The biaxial strain in the (0001) plane is sought at which HfMoSi2C4 (P3m1) has a volume per atom of 11.99 Å³ within 0.03 Å³. Each run is an r2SCAN calculation in the unnamed plane-wave code. Calculations are available only at -3, -2, -1 and 0 %.

The first run, at 0 %, gives 12.34 Å³.

Because stretching a crystal usually gives it more volume, a value that is too high calls for a move to −2 %. That setting gives 11.98 Å³.

The target 11.99 Å³ is met within the tolerance, which ends the search after two runs.